Finding a target density among crystals of space group Immm

The question was which of 11 crystals of space group Immm comes to a density of 8.94 g/cm³, within 0.20 g/cm³. I calculated the density one candidate at a time with PBE in SIESTA. For every candidate the mean atomic mass was already available, as the table below shows.

```
candidate,mean atomic mass (u)
Li2TiO3,18
Si3GeO8,24
Li2PdO2,30
Ca2Cu3O5,35
Pt2Ru,164
SiSn3O8,43
Zr2HfO6,51
MgZn2O3,34
ZrHf2SnO8,58
Ta2NbWO8,64
SiSn3Se8,85
```

Since earlier results for crystals of space group Immm show that a higher mean atomic mass mostly comes with a higher density, I let this guide the choice.

To begin with I took Li2TiO3, which gave 3.44 g/cm³. To bring the value up, the next candidate needed a higher mean atomic mass, so I took Ta2NbWO8 (64 u), which gave 8.98 g/cm³. That matches 8.94 g/cm³, so this crystal is the one the search was after.